We look for the strain along [100] under uniaxial stress at which V2MoO8 (Cmm2) has a band gap of 2.57 eV. A deviation of up to 0.01 eV is accepted. The calculations use DD-r2SCANH in the unnamed plane-wave code. Before these calculations, the structures were relaxed with another method. That method was r2SCAN. The only settings that can be computed are -1, 0, +1 and +2 %.

The first run is at -1 %. It gives 2.71 eV. With the starting setting at the edge of what is available and its result above the target, the search can only proceed in one direction. It moves to 0 %, where the calculation returns 2.63 eV. The last two runs define a straight line. That line meets the target at about +0.8 %. The next run is at the nearest available setting, +1 %, and gives 2.57 eV. This value is close enough to 2.57 eV. The search ends after three runs.

All runs from this section appear in the table below. They are given in the order in which they were made.

| strain (%) | band gap (eV) |
|---|---|
| -1 | 2.71 |
| 0 | 2.63 |
| 1 | 2.57 |